The aim is to find the share of Mo replaced by Nb at which the density of Mo (bcc) comes to 10.246 g/cm³, within 0.080 g/cm³. Calculations with PBEsol in Quantum ESPRESSO are used for this. The available settings are limited to 0, 25, 50, 75 and 100 %, and no runs can be made at other values.

Starting at 0 %, the result is 10.416 g/cm³.

Since the first run was made at an extreme setting and returned a value that was too high, the search can continue in one direction only. The next run used 25 % and gave 10.035 g/cm³. Neither 0 % nor 25 % gives a result within the tolerance, although the target of 10.246 g/cm³ lies between them and no setting exists between the two. Of these, 0 % is closer, with 10.416 g/cm³. By a straight line between the two results, the target would be reached at about 11 %.